Tuning the biaxial strain in the (0001) plane to reach a chosen volume per atom in WMoTe2Se2 (P-6m2)

Here is the question. At which biaxial strain in the (0001) plane does the volume per atom of WMoTe2Se2 (P-6m2) reach 22.39 Å³, within 0.04 Å³? We answer it with PBE+D3(BJ) calculations in VASP 6.6.1. The catch is that runs exist for -0.75, 0, +0.75 and +1.5 % and for nothing in between.

The first run is at 0 %. It gives 21.87 Å³.

Right now we are too low. From physics, stretching a crystal usually gives it more volume. So the next run should use +1.5 %. That run gives 22.39 Å³. That is close enough to the target. The search took two runs.